Finding the biaxial strain in the (100) plane at which LaPt2SiGe (Pmm2) has the wanted mean nearest-neighbour distance

The question for LaPt2SiGe (Pmm2) is at which biaxial strain in the (100) plane its mean nearest-neighbour distance reaches 2.6305 Å, within 0.0008 Å. We answer it with PBEsol calculations in GPAW 26.7.0. We can run the calculation at 0, +1.5, +3 and +4.5 %, but not at settings between these values.

A first run at 0 % yields 2.6216 Å. Our current value was too low. Physics helps here: stretching a crystal usually moves its atoms apart. That fixes the side of the next setting, +3 %, and the run there gave 2.6371 Å.

A linear estimate from the two most recent runs gives about +1.7 %. The nearest available setting is +1.5 %, which yields 2.6305 Å. This lies close enough to the target value of 2.6305 Å, so no further runs are needed.